# Tuning the in-plane stress of CdTe (zinc blende) by biaxial strain in the (001) plane

We determine the biaxial strain in the (001) plane at which the in-plane stress of CdTe (zinc blende) reaches -0.35 GPa, within 0.06 GPa, using PBEsol calculations in ABINIT 10.8.3. Calculations are available only at -1.5, -0.75, +0.75 and +1.5 %.

The first run, at -1.5 %, gives -0.62 GPa.

It is known that more stretching needs more tensile stress. As the result was too low, the search moved to -0.75 % and obtained -0.32 GPa. This value falls within the tolerance, and no further runs are needed.